The pressure giving PbF2 (fluorite) a maximum zone-centre phonon frequency without LO shift of 332.9 cm⁻¹ (within 4.0 cm⁻¹) is sought. Each run uses PBEsol in Quantum ESPRESSO 7.5. Runs are available only at 0, 5, 10, 15 and 20 GPa.

First run at 0 GPa gives 249.0 cm⁻¹. Result of the first run is below the target. That run already sat at the limit of the range, so the search can only move one way. 5 GPa gives 274.7 cm⁻¹. Estimate by straight line: 16.3 GPa. Next run at 15 GPa: 314.9 cm⁻¹. A line through the last two results gives about 19.5 GPa. Nearest setting is 20 GPa, result 331.8 cm⁻¹. That meets the tolerance. No further runs needed.